**Determination of the strain along [100] under uniaxial stress that yields a target density in Ta2O5 (Cmmm)**

For Ta2O5 (Cmmm), the strain along [100] under uniaxial stress is sought that yields a density of 7.538 g/cm³, with a tolerance of 0.008 g/cm³. Answers are obtained from PBEsol calculations carried out with VASP 6.6.1. Runs could be performed exclusively at 0, +1.5, +3 and +4.5 %, and no intermediate settings were considered.

An initial calculation at 0 % yields 7.585 g/cm³.

The value obtained so far is too high. Since stretching a crystal usually lowers its density, the next run used +1.5 %, which gave 7.536 g/cm³.

With this result inside the tolerance, the search is complete after two runs in total.

From the interpolated results, exactly 7.538 g/cm³ corresponds to a setting of about +1.44 %.